What pressure brings the mean nearest-neighbour distance of NbNO (I4_1md) to 1.944 Å? We accept anything within 0.001 Å and find it with PET-OMAD-S calculations in UPET. The list of possible settings is short: 0, 4, 8 and 16 GPa. Nothing outside that list can be run.

First we try 16 GPa. The result is 1.927 Å.
The result is too low. It helps to recall that pressure usually brings the atoms closer together. Following that, we try 8 GPa, which gives 1.938 Å.
A straight line through the two most recent points crosses the target at about 3.6 GPa. Running at the nearest setting, 4 GPa, gives 1.944 Å.
Close enough, so no further runs are needed.